**On the biaxial strain in the (010) plane required for a given density in CoNi2Cu3P3 (Amm2)**

Using VASP 6.6.1 and PBE, a series of runs was performed on CoNi2Cu3P3 (Amm2) to locate the biaxial strain in the (010) plane at which its density equals 7.159 g/cm³ within 0.004 g/cm³. Calculations are available only at -1.5, -1, -0.5 and 0 %.

Starting at 0 %, the calculation returns 7.131 g/cm³. So far the value is too low. It is known that stretching a crystal usually lowers its density. The search therefore continues with -0.5 %, and the result is 7.160 g/cm³. As this lies within the tolerance around the target value, 7.159 g/cm³, the search stops here after two runs. An interpolation between the runs places the exact target of 7.159 g/cm³ near -0.483 %.